Adjustment of share of Zn replaced by Cd to obtain a prescribed mean nearest-neighbour distance for LiZnAs (half-Heusler)

For LiZnAs (half-Heusler), the share of Zn replaced by Cd is varied until the mean nearest-neighbour distance comes within 0.005 Å of 2.615 Å, with each setting calculated in VASP 6.6.1 at the PBEsol level. The available settings are limited to 0, 25, 50, 75 and 100 %, and no runs are possible at other values.

A first calculation at 75 % yields 2.630 Å. Because a single run gives no indication of how the setting should be changed to lower the value, a second run is performed at 100 %. The result is 2.702 Å. The direction of the last step was incorrect. A run in the opposite direction, at 50 %, gives 2.606 Å. No setting meets the tolerance. The target of 2.615 Å lies between the results for the neighbouring settings 50 % and 75 %, but neither result is close enough. The closest is 50 %, with 2.606 Å. A straight line between the two results reaches the target at about 59 %.